## Finding the share of Sn replaced by Ge at which SnTe (rock salt) reaches a chosen Young's modulus

Our question concerns SnTe (rock salt): for which share of Sn replaced by Ge is its Young's modulus equal to 96 GPa, within a tolerance of 2 GPa? We answer it by calculation, using VASP 6.6.1 with PBEsol. In the present case, a calculation can be run at 0, 25, 50, 75 and 100 % only.

A first calculation is made at 75 %. The result is 100 GPa.

The result exceeds the target. With only one point, the right direction is unknown, so a second calculation follows at 25 %. It gives 83 GPa.

The target lies between the results at 25 % and 75 %, so we next try 50 %, which lies between them. It gives 91 GPa.

The search ends without a setting that meets the tolerance. The target of 96 GPa lies between the results for 50 % and 75 %, which are neighbouring settings, but neither result is close enough. The closer of the two is 75 %, with 100 GPa. A straight line between the two results reaches the target at about 64 %.